**Screening of crystals of the Cu3Au type that contain iodine for volume per atom**

Which of 15 crystals of the Cu3Au type that contain iodine has a volume per atom of 15.34 Å³, within 0.90 Å³? The volume per atom is calculated for one candidate at a time with PBE in VASP 6.6.1.

Known values of mean atomic mass for the candidates are as follows.

| candidate | mean atomic mass (u) |
|---|---|
| Ta3I | 167.44 |
| CuI3 | 111.06 |
| W3I | 169.60 |
| Fe3I | 73.61 |
| Ga3I | 84.02 |
| Re3I | 171.38 |
| Cd3I | 116.03 |
| Ni3I | 75.74 |
| Cu3I | 79.38 |
| B3I | 39.83 |
| TaI3 | 140.41 |
| Rh3I | 108.91 |
| PbI3 | 146.98 |
| SrI3 | 117.08 |
| V3I | 69.93 |

Candidates are selected according to a trend among crystals of the Cu3Au type that contain iodine: earlier results show that a higher mean atomic mass mostly goes with a larger volume per atom.

W3I is taken first and gives 17.90 Å³. To lower the result, Ta3I, with a lower mean atomic mass of 167.44 u, is calculated next: 19.45 Å³. Contrary to the rule of thumb, Ta3I departs further from the target, showing that mean atomic mass does not decide alone. To lower the result, PbI3, with a lower mean atomic mass of 146.98 u, is calculated next: 36.47 Å³. PbI3 moves the result away from the target, so more than mean atomic mass matters. To lower the result, V3I, with a lower mean atomic mass of 69.93 u, is calculated next: 15.34 Å³. The search ends here, as this crystal fulfils the requirement.